Search over biaxial strain in the (0001) plane for a target mean nearest-neighbour distance of In2Ni3Pd (P-6m2)

The aim was to find the biaxial strain in the (0001) plane at which the mean nearest-neighbour distance of In2Ni3Pd (P-6m2) reached 2.5587 Å, within 0.0010 Å. Each run was a PET-OMat-S calculation in UPET 0.3.1. The settings open to the runs were limited to -1.5, -1, -0.5 and 0 %.

At 0 %, the first result was 2.5719 Å.
The last value was too high. The next setting, −0.5 %, was taken from the side indicated by the fact that stretching a crystal usually moves its atoms apart, and the run gave 2.5655 Å.
From the last two runs, a linear estimate placed the target near −1.03 %. The closest setting that could be used was −1 %, where the value was 2.5591 Å.
The target of 2.5587 Å was reached at −1 %, with 2.5591 Å, after three runs.

The table below gives the full list of runs described above, ordered as they were made.

```
strain (%)  mean nearest-neighbour distance (Å)
0                                        2.5719
−0.5                                     2.5655
−1                                       2.5591
```